Which biaxial strain in the (110) plane gives Lu3InC (Pm-3m) the wanted volume per atom

Search over the biaxial strain in the (110) plane for Lu3InC (Pm-3m), target volume per atom 22.43 Å³, tolerance 0.04 Å³. Method PET-OMat-S, program UPET 0.3.1. Runs can be set up at -0.8, 0, +0.8 and +1.6 %. Intermediate settings are not possible.

The first calculation, at 0 %, yields 21.85 Å³.

So far the value is too low. The next run uses +1.6 %, chosen because stretching a crystal usually gives it more volume. It gives 22.41 Å³. The target was 22.43 Å³, and this result is within tolerance. Done.